# Searching crystals of space group Pmn2_1 for a target effective hole mass

We look for an effective hole mass of 0.29 mₑ, within 0.05 mₑ, among 9 crystals of space group Pmn2_1. One crystal is calculated at a time. The method is rev-vdW-DF2, and the program is CP2K.

The following values of the band gap were calculated earlier. There is one per candidate.

| candidate | band gap (eV) |
|---|---|
| GeSnTeSe | 0.382 |
| Ga2AsBr | 0.712 |
| Zn3MoN4 | 2.087 |
| Ge2SeS | 0.875 |
| SrSiS2F2 | 2.157 |
| Zn3WN4 | 2.441 |
| GeSnSe2 | 0.504 |
| SiSnS2F2 | 1.170 |
| Bi2Se2IBr | 1.309 |

The choice of candidate relies on earlier results for crystals of space group Pmn2_1. In those results, the effective hole mass is mostly larger where the band gap is larger. Candidate one is Ga2AsBr. Its calculated effective hole mass is 1.11 mₑ. The value exceeds the target. The search moves to a smaller band gap. GeSnTeSe has 0.382 eV and gives 0.19 mₑ. A linear estimate from the last two results points to a band gap near 0.418 eV. The closest remaining candidate is GeSnSe2 (0.504 eV). Its result is 0.24 mₑ. This crystal is the one that was searched for.